# GaInP2 (P-4m2): biaxial strain in the (001) plane required for a given in-plane stress

Calculations with CHGNet 0.3.0 in the chgnet package are used to find the biaxial strain in the (001) plane at which the in-plane stress of GaInP2 (P-4m2) equals 0.5 GPa to within 0.1 GPa. Calculations are restricted to the settings -2.4, -1.2, +1.2 and +2.4 %.

A first run at -2.4 % gives a value of -1.1 GPa. The result so far is too low, and more stretching needs more tensile stress. On that basis the search continues with +1.2 %, which returns 0.5 GPa. This is within tolerance of the target, and the search ends.